**Finding a crystal with a given substitution energy among palladium-doped crystals**

The search ran over 10 palladium-doped crystals, looking for a substitution energy of 0.34 eV within 0.06 eV. Candidates were calculated one after another with PBEsol in GPAW. The table below gave the distance to the site's neighbours for every candidate, taken from earlier calculations.

```
candidate    crystal structure                                                             defect  mean distance to neighbours (Å)
YCo2B2                  I4/mmm                                         Pd-doped, cell of 25 atoms                           2.1266
Al2Cu                   I4/mcm                                         Pd-doped, cell of 24 atoms                           2.5728
ZrAu2                   I4/mmm                                         Pd-doped, cell of 27 atoms                           2.8743
LiGaAg2                Heusler                                         Pd-doped, cell of 32 atoms                           2.6489
Cu3SbSe4                 I-42m                                         Pd-doped, cell of 32 atoms                           2.4425
CoSi                     P2_13                                         Pd-doped, cell of 32 atoms                           2.5853
CoSi2                     R-3m  Pd-doped, −1% biaxial strain in the (111) plane, cell of 24 atoms                           2.4299
Ti2Al2RhRu3             P4/mmm                                         Pd-doped, cell of 32 atoms                           2.8452
HfTiO4                   I-4m2                                         Pd-doped, cell of 30 atoms                           2.0145
Ga2CuAgSe4                 I-4                                         Pd-doped, cell of 32 atoms                           2.4741
```

We relied on a trend from earlier results for palladium-doped crystals: a larger distance to the site's neighbours mostly came with a lower substitution energy. Our first calculation was for Pd-doped YCo2B2 and gave a substitution energy of 0.78 eV. Since the result was above the target, we moved to a larger distance to the site's neighbours and took Pd-doped CoSi2 (2.4299 Å), which gave 0.86 eV. Pd-doped CoSi2 broke the rule of thumb and moved away from the target, so more than distance to the site's neighbours was at play. The search went on. With the result above the target, we chose Pd-doped Cu3SbSe4, which had a larger distance to the site's neighbours at 2.4425 Å, and got 0.34 eV. That matched the target of 0.34 eV, and the search ended after three runs.